Using PBE in the unnamed plane-wave code, we will search for the pressure at which the lattice parameter c of Ni2SiGe (P2_1/m) comes to 5.7223 Å, allowing a deviation of 0.0060 Å. In this tutorial, the only settings we can run are 0, 2, 4, 6 and 8 GPa.

Our first try is at 2 GPa, and it gives 5.7330 Å. So far the value is too high. Since pressure usually shortens the lattice parameters, the next setting should lie on the side this points to, so we try 6 GPa. It gives 5.6737 Å. Between 2 GPa and 6 GPa the result crosses the target. A run at 4 GPa, inside that range, gives 5.7025 Å. At the end we have to accept that no setting fits. The target, 5.7223 Å, falls between the results for the neighbouring settings 2 GPa and 4 GPa, and neither is within the tolerance. Closest is 2 GPa, at 5.7330 Å. If we join the two results with a straight line, it crosses the target at about 2.7 GPa.